K2BiPCO7 (P2_1/m): finding the strain along [100] under uniaxial stress that gives a chosen band gap

For K2BiPCO7 (P2_1/m), the band gap depends on the strain along [100] under uniaxial stress. Runs with PBEsol in GPAW are used to find where it equals 3.91 eV, within 0.01 eV. Only the settings 0, +1.5, +3 and +4.5 % can be computed.

We begin at 0 %. The result is 3.88 eV. The opening run sat at one end of the range of settings. Its value is too low. This leaves only the settings on one side. The search continues with +3 %, which yields 3.93 eV. A straight line through the last two runs reaches the target at about +1.8 %. The nearest available setting is +1.5 %, and it gives 3.91 eV. This lies within the tolerance. The search ends here.